For MoTe2 (sheet), the density of states near the Fermi level is to be brought to 0.393 states/eV per atom, within 0.006 states/eV per atom, by choice of share of Mo replaced by Bi. Each run is a calculation with PBEsol in VASP. Runs can be carried out at 0, 8.33, 12.5 and 25 % and at no other setting.

At 25 %, the first run yields 0.428 states/eV per atom. The first run lies at a limit of the range, and its result is too high. Only one direction is left. The run at 8.33 % gives 0.391 states/eV per atom. The result lies within the tolerance, and the search stops here, after two runs. By interpolation between the runs, 0.393 states/eV per atom lies at about 9.23 %.